Identification of a crystal with a specified formation energy among crystals that contain gallium

From a set of 12 crystals that contain gallium, a crystal with a formation energy of -0.1605 eV/atom, allowing a deviation of 0.0200 eV/atom, is to be found. Each candidate is calculated individually in UPET at the PET-OMAD-S+D3(BJ) level. Values of volume per atom from earlier calculations are given for each candidate in the following table.

| candidate | volume per atom (Å³) |
|---|---|
| GaAlP2 (P-4m2) | 19.8 |
| Al2GaIn3Sb6 (Cm) | 30.5 |
| ScAl4GaIn2N8 (Cm) | 12.0 |
| GaIn3As4 (P-43m) | 26.0 |
| GaAg2BTe3Se (P1) | 24.4 |
| GaIn2AsN2 (Imm2) | 17.0 |
| GaN (rock salt) | 9.2 |
| AlGa2As3 (Imm2) | 22.1 |
| AgGaS2 (I-42d) | 20.3 |
| Al4GaP5 (Cm) | 19.9 |
| Al2GaSb2As (Imm2) | 26.0 |
| Ga2In4Sb3As3 (C2) | 28.2 |

Candidates are selected using a trend found in earlier results for crystals that contain gallium: those with a larger volume per atom mostly have a higher formation energy. The first candidate is Al2GaIn3Sb6, for which a formation energy of -0.0003 eV/atom is obtained. This result is above the target, so a crystal with a smaller volume per atom is taken next: GaIn3As4, whose volume per atom is 26.0 Å³. It gives -0.1494 eV/atom. The target is thereby met within the tolerance, and this crystal is taken as the one looked for.